At which biaxial strain in the (001) plane does Al3Sb2As (Imm2) reach a mean nearest-neighbour distance of 2.5349 Å, within 0.0010 Å? Runs with PET-MAD-S 1.6 in UPET answer this. Only -3, -2, -1 and 0 % are open for calculation.

The starting run, at 0 %, yields 2.5437 Å.

Current result: too high. Because stretching a crystal usually moves its atoms apart, -1 % is the setting to try next. The run gives 2.5355 Å.

The target is met within tolerance after two runs. No further runs.